Searching over biaxial strain in the (0001) plane for a target volume per atom in NiSe2 (CdI2 type)

I looked for the biaxial strain in the (0001) plane at which NiSe2 (CdI2 type) has a volume per atom of 18.12 Å³, allowing 0.03 Å³ either way, and used r2SCAN+rVV10 in the unnamed plane-wave code for every run. The settings are limited to -2.4, -1.2, 0, +1.2 and +2.4 %, so any run has to use one of them.

I began with a run at +1.2 % and got 18.26 Å³.

At this point the result was too high. It is known that stretching a crystal usually gives it more volume, and that told me which side to search on. The next setting was 0 %, with a result of 18.10 Å³.

Since this lies within the tolerance, no further runs were needed. The search took two runs in total.

Interpolating between the runs, I estimate that exactly 18.12 Å³ would be reached at about +0.15 %.